Calculations with PBEsol in ABINIT 10.8.3 determine the pressure at which the lattice parameter a of CsCl (rock salt) comes to 6.88 Å, within 0.02 Å. Runs can be performed at 0, 1.5, 3 and 6 GPa and at no other setting.

Starting at 1.5 GPa gives 6.71 Å.

The current value is too low. It is known that pressure usually shortens the lattice parameters, so the search moves to 0 GPa and obtains 6.89 Å. The result is within the tolerance, so the search stops here, after two runs.